Steering the transverse strain of Si4Ge3C (Amm2) with the strain along [010] under uniaxial stress

At what strain along [010] under uniaxial stress does the transverse strain of Si4Ge3C (Amm2) reach 0.13 %, within 0.03 %? Calculations with PBEsol in Quantum ESPRESSO 7.5 answer the question. The calculations could be run only at -1, -0.5, +0.5 and +1 %.

The search begins at +0.5 %, which gives −0.14 %.

So far the value is too low. Physics tells us that a crystal that is stretched in one direction usually shrinks across it. That points the search toward −0.5 %. The run there gives 0.13 %. This meets the target closely enough, and the search ends.